Calculations with PET-MAD-S 1.6 in UPET 0.3.1 were used to locate the pressure at which the lattice parameter a of W3Mo5N8 (P-6m2) came to 2.8279 Å, within 0.0010 Å. Only the settings 0, 2, 4 and 8 GPa were available for the calculations.

At 0 GPa, the initial run resulted in 2.8418 Å. The next step followed from the fact that pressure usually shortens the lattice parameters. Given that the value so far was too high, 2 GPa was evaluated and produced 2.8345 Å. A linear estimate based on the last two runs gave about 3.8 GPa, and the next calculation was made at the nearest setting, 4 GPa. It gave 2.8276 Å. With this value within the tolerance, the search ended.